# Search over pressure for a wanted volume per atom of BaZr3O6 (R32)

This search looked for the pressure that brought the volume per atom of BaZr3O6 (R32) to 12.268 Å³, with a tolerance of 0.050 Å³, using LDA in SIESTA. Calculations could be carried out only at 0, 5, 10 and 15 GPa.

The search began at 0 GPa, which gave 13.257 Å³. The run left the value too high. As pressure lowers the volume per atom, the setting was moved to 10 GPa, and the result was 12.538 Å³.

The last two runs, joined by a straight line, pointed to about 13.8 GPa. At 15 GPa, the closest available setting, the result was 12.245 Å³. The tolerance was met at this point, and the search ended.